Using PET-MAD-S 1.6 in UPET, we searched among 12 crystals that contain nickel for one whose volume per atom is 10.81 Å³, allowing a deviation of 0.20 Å³, and calculated the candidates one by one. We started from the known mean atomic mass of all candidates, given in the table below.

| candidate | mean atomic mass (u) |
|---|---|
| NiPtSiGe (Pmn2_1) | 88.62 |
| NiPtGe2 (Pmc2_1) | 99.76 |
| ZrNiGe (Pnma) | 74.18 |
| Zr2ZnNiGe2 (Immm) | 75.30 |
| Ni2Ir2SiGe3 (Pm) | 93.48 |
| NiCu2 (fluorite) | 61.93 |
| Al2GaNi2 (P3m1) | 48.21 |
| NiPdGe2 (P2_1/m) | 77.59 |
| NiSb2 (Pnnm) | 100.74 |
| Ni2Cu3 (C2/m) | 61.60 |
| NiSi (P4/mmm) | 43.39 |
| BaSrNiAsO6 (F-43m) | 45.46 |

Earlier results for crystals that contain nickel show that those with a higher mean atomic mass mostly also have a larger volume per atom, and this was used to guide the choice of candidates.

The first candidate was Al2GaNi2, whose volume per atom came out as 13.47 Å³. With the value above the target, we moved to NiSi, whose mean atomic mass of 43.39 u is lower, and found 10.94 Å³. That matches the target of 10.81 Å³, and the search was complete.